# Pressure as a means to set the change in volume per atom of K3NaS2O8 (P-3m1)

We determine, with PBEsol in VASP 6.6.1, the pressure at which K3NaS2O8 (P-3m1) attains a change in volume per atom of -6.095 % to within 0.500 %. The accessible settings are restricted to 2.5, 5, 7.5 and 10 GPa.

Starting at 5 GPa gives -10.138 %. Too low, but the trend is not yet known. A second run at 2.5 GPa yields -5.848 %. With -5.848 %, the run at 2.5 GPa meets the target. The search took two runs.